Here I looked for the share of Se replaced by S that gives InCuSe2 (I-42d) a volume per atom of 22.2 Å³, allowing a deviation of 0.2 Å³. All runs used HSE06 in the unnamed plane-wave code. Keep in mind that we can only run the calculations at 0, 25, 50, 75 and 100 %, so the answer has to be one of those settings.

The first run, at 100 %, gives 21.5 Å³.

Starting at an extreme setting has a useful consequence here: the value was too low, so every remaining candidate lies on the same side. The next run used 75 % and returned 22.3 Å³. That is within the tolerance, so the search stops here.